Which share of Be replaced by Mn gives BeSe (zinc blende) a Debye temperature of 128 K, to within 10 K? We find out by calculating with SevenNet-l3i5 in SevenNet. We can only run calculations at 0, 25, 50, 75 and 100 %, so those are the settings we have to work with.

We begin with 0 %, which gives 407 K. Starting at an end of the range, we get a value that is too high. That leaves one direction to search in. 50 % comes next and gives 291 K.

We move in the right direction, just not far enough. Next comes 100 %, and it gives 129 K. Close enough: the result sits within the tolerance, so the search ends here.